We search 14 crystals of three elements for an effective hole mass of 1.06 mₑ within 0.06 mₑ, calculating each candidate separately with PBEsol in FLEUR. We take the crystal structures from relaxations carried out with PBE.

The table below shows the band gap of each candidate, as found in earlier calculations.

| candidate | structure | band gap (eV) |
|---|---|---|
| MgZnO2 | R-3m | 2.3 |
| Li2BrCl | P4/mmm | 5.3 |
| SrMg2Bi2 | P-3m1 | 0.4 |
| ScInO3 | R3c | 2.6 |
| MgSiO3 | R3c | 5.0 |
| HfTiO4 | I-4m2 | 2.2 |
| GaAlN2 | P-4m2 | 2.6 |
| MgZnSe2 | Cmmm | 1.7 |
| HfSnO4 | Cmmm | 2.1 |
| Al3AsP2 | P3m1 | 1.3 |
| HfNiSi | half-Heusler | 0.7 |
| SnSiO4 | Cmmm | 1.7 |
| Mg2ZnO3 | P-3m1 | 2.8 |
| Al4P3N | P-43m | 0.5 |

Among crystals of three elements, a larger band gap mostly goes with a larger effective hole mass, according to earlier results. The search uses this to pick candidates. The search begins with MgSiO3, which gives 1.77 mₑ. The result exceeds the target. We pick Mg2ZnO3, with a smaller band gap of 2.8 eV, and obtain 1.05 mₑ. This crystal reaches the target of 1.06 mₑ within the tolerance, and the search stops.